**Finding the share of Co replaced by Pt that gives Co5Ru2Si2Ge2 (P3m1) a chosen mean nearest-neighbour distance**

The aim is to find the share of Co replaced by Pt at which Co5Ru2Si2Ge2 (P3m1) has a mean nearest-neighbour distance of 2.422 Å, to within 0.010 Å. Each trial setting is calculated with MACE-MPA-0 using MACE 0.3.16. Runs are available at 0, 20, 60, 80 and 100 % and at no other settings.

We begin at 80 % and obtain 2.489 Å. This is too high. With a single run we cannot tell which direction to move, so a second run is made at 60 %. It gives 2.455 Å. The change was in the right direction but too small. Going further, to 20 %, gives 2.395 Å. Since 20 % and 60 % are neighbours among the available settings and the target of 2.422 Å lies between their results, there is nothing further to try. Neither result is within the tolerance. The nearer one belongs to 20 %, at 2.395 Å. Interpolating linearly between them, the target would be met at roughly 38 %.